Which of 9 crystals that contain vanadium has a Fermi velocity of 4.467 ×10⁵ m/s, within 0.080 ×10⁵ m/s? Each candidate is calculated in turn. The calculations use PBEsol+SOC in FLEUR MaX-R8.1. All structures had first been relaxed with PBEsol.

The table below gives the known mean atomic mass of each candidate.

```
candidate        mean atomic mass (u)
VWC2 (P-3m1)                       65
VMoC2 (P-3m1)                      43
TiVB2 (P4/mmm)                     30
HfVNi2 (P4/mmm)                    87
TiVSi2 (P4/mmm)                    39
TaVC2 (P-3m1)                      64
TiVC2 (P4/mmm)                     31
VMoN2 (P4/mmm)                     44
TiVGe2 (P4/mmm)                    61
```

Earlier results for crystals that contain vanadium show a trend. Those with a higher mean atomic mass mostly have a lower Fermi velocity. This guides the choice. The rule applies only to crystals that contain vanadium.

First candidate: TaVC2. The calculation gives 3.352 ×10⁵ m/s.

The value falls short. A lower mean atomic mass should help. VMoN2 has 44 u and gives 4.389 ×10⁵ m/s.

It matches the target of 4.467 ×10⁵ m/s. The search stops after two runs.